## Tuning TiTaSiGe (Pmmm) to a target volume per atom by way of the biaxial strain in the (001) plane

The question is at which biaxial strain in the (001) plane the volume per atom of TiTaSiGe (Pmmm) comes to 15.62 Å³, within 0.03 Å³. It is settled by PET-OMat-S calculations run in UPET 0.3.1. Runs are possible only at -2, -1, 0, +1 and +2 %.

Starting at +1 %: 16.09 Å³.

Current result too high, and stretching a crystal usually gives it more volume, so the search moves to −1 %. Result: 15.80 Å³.

A linear estimate from the last two runs points to about −2.2 %. The closest available setting, −2 %, gives 15.64 Å³.

Close enough to 15.62 Å³, and the search stops here.